### Searching over the pressure for a chosen lattice parameter a of Mo (bcc)

At what pressure does Mo (bcc) get a lattice parameter a of 3.123 Å, within 0.003 Å? Calculations with PBE in Quantum ESPRESSO answer that. Keep in mind that calculations could only be done for 0, 5, 10 and 20 GPa.

At 0 GPa, the first calculation comes out at 3.159 Å.

So far the result is too high, and pressure usually shortens the lattice parameters. That points to 5 GPa, and running it gave 3.140 Å.

A straight line through the last two runs reaches the target at about 9.5 GPa. The nearest available setting is 10 GPa, which gives 3.122 Å.

That is within tolerance of the target, so the search stops here.